At which thickness of a film with (110) faces does the band gap of MgSiN2 (I-42d) reach 2.610 eV, within 0.030 eV? LDA calculations in SIESTA 5.4.2 answer this. Relaxation of the crystal structures was done first, with PBE. Calculations are available only at the following settings: 4.9, 6.5, 8.2 and 9.8 Å.

A first run is made at 8.2 Å. It gives 2.504 eV.

A second run is needed to find the direction, since the value is too low. At 9.8 Å it gives 2.623 eV.

The target of 2.610 eV is thus met within the tolerance, and the search stops here.